Screening crystals of space group Fmm2 that contain tin for a target Debye temperature

Using PET-MAD-S 1.6 in UPET, we calculate the Debye temperature of one candidate after another from 8 crystals of space group Fmm2 that contain tin until one comes within 9 K of 385 K.

The table below gives the mean atomic mass of each candidate, which is known in advance.

```
candidate     mean atomic mass (u)
Si9Ge2Sn                      43.1
Cu12Sn3Sb                     77.5
Na2HgSnTe2S2                  85.6
ZnCu2SnSe2S2                  66.7
Si9GeSn2                      46.9
Si3Sn                         50.7
Ag2HgSnTe2S2                 106.8
Cu12SiGeSn2                   68.8
```

Within crystals of space group Fmm2 that contain tin, earlier calculations suggest that a higher mean atomic mass usually comes with a lower Debye temperature. That tendency guides which candidate is tried next. For the first candidate, Na2HgSnTe2S2, the Debye temperature comes out at 130 K. The result is below the target. We therefore move to a lower mean atomic mass and take Si9Ge2Sn (43.1 u), which gives 414 K. From the last two results, a straight line suggests a mean atomic mass of about 47.4 u. The remaining candidate closest to this is Si9GeSn2 (46.9 u), giving 382 K. That matches the target, 385 K, and the search ends here.